## Finding the biaxial strain in the (0001) plane that gives SiGe3Sn4 (P3m1) a chosen volume per atom

Calculations with PBEsol in GPAW are used to find the biaxial strain in the (0001) plane at which the volume per atom of SiGe3Sn4 (P3m1) comes to 29.4 Å³, within 0.1 Å³. The choice is limited to -1.5, 0, +1.5 and +3 %, since these are the only settings at which runs can be made.

A first run is made at 0 %. It gives 28.1 Å³. Here the value is too low, and stretching a crystal usually gives it more volume. This points to +1.5 % as the next setting, which yields 28.8 Å³.

A linear estimate from the last two results places the target near +2.8 %, so the next run is at +3 %, the closest setting. It gives 29.4 Å³. This is within the tolerance of the target, so the search ends after three runs.